Sought: a crystal among 10 crystals of space group Pm that contain sulfur whose Young's modulus is 47.09 GPa, within 1.00 GPa. The Young's modulus is obtained with PET-MAD-S 1.6+D3(BJ) in UPET, for one candidate at a time.

Values of the formation energy from earlier calculations are given below for all candidates.

| candidate | formation energy (eV/atom) |
|---|---|
| Mg4TeSeS2 | -1.46 |
| Sn4SeS7 | -0.58 |
| Bi2Sb2TeSe3S2 | -0.34 |
| Sb4Te2SeS3 | -0.20 |
| Mg2Cd2TeSeS2 | -1.09 |
| Ba5Sr3Zn4S12 | -2.07 |
| In8Te3Se3S2 | -0.60 |
| Cd3HgSe3S | -0.64 |
| NbReMo2S8 | -1.03 |
| Ga4Tl4Se7S | -0.48 |

Earlier results for crystals of space group Pm that contain sulfur show that those with a higher formation energy mostly have a lower Young's modulus. This was used to guide the choice of candidates. The calculation for the first candidate, Sb4Te2SeS3, yields 34.31 GPa. With the result too low, In8Te3Se3S2 is taken next, as its formation energy of -0.60 eV/atom is lower. It gives 36.95 GPa. Since the value is too low, a candidate with a lower formation energy is chosen. Mg2Cd2TeSeS2 (-1.09 eV/atom) gives 43.77 GPa. The straight line through the two latest results indicates a formation energy of about -1.33 eV/atom. Among those left, Mg4TeSeS2, at -1.46 eV/atom, is nearest. It yields 46.98 GPa. The target of 47.09 GPa is matched within the tolerance by this crystal, and the search was closed after four runs.